Calculations with PBE in the unnamed plane-wave code were run one candidate at a time to find which of 11 films that contain cadmium had a band gap of 1.5 eV, within 0.1 eV. Earlier calculations had given the mean nearest-neighbour distance for every candidate. The values were as follows.

```
candidate           crystal structure                   film  mean nearest-neighbour distance (Å)
Cd2SeS(110)                         –  8 Å, S at the surface                                 2.61
BeCdTeSe(11-20)                  P3m1                  8.3 Å                                 2.36
Zn2Cd2Te3Se(11-20)                R3m                 11.1 Å                                 2.65
Cd6TeSe2S3(10-10)                P31m                  6.5 Å                                 2.55
Hf4CdPd(100)                     C2/m                  5.9 Å                                 2.90
ZnCdHgTe3(010)                   Imm2                  6.9 Å                                 2.74
V2Cd2O7(110)                     C2/m                 16.6 Å                                 1.81
Zn2Cd3S5(010)                      Cm                  8.1 Å                                 2.39
ZnCd3Se2S2(010)                    Cm                  8.4 Å                                 2.45
Cd3Hg2Se2S3(11-20)                R3m                  8.6 Å                                 2.54
ZnCdTe2(11-20)                   P3m1                  6.8 Å                                 2.70
```

For films that contain cadmium, earlier results had shown that the mean nearest-neighbour distance and the band gap mostly moved in opposite directions, with a larger mean nearest-neighbour distance giving a smaller band gap. We relied on this when choosing.

First, V2Cd2O7(110) was calculated, giving a band gap of 2.6 eV. Since the value was too high, the next candidate had a larger mean nearest-neighbour distance. This was Zn2Cd3S5(010), with a mean nearest-neighbour distance of 2.39 Å, and it gave 1.9 eV. Because the last result was too high, Cd3Hg2Se2S3(11-20), with a larger mean nearest-neighbour distance of 2.54 Å, was calculated next and gave 1.1 eV. The last two results, joined by a straight line, suggested a mean nearest-neighbour distance of about 2.46 Å. The next run was therefore for ZnCd3Se2S2(010), at 2.45 Å, and gave 1.6 eV. This was the crystal we had been looking for, and the search ended there.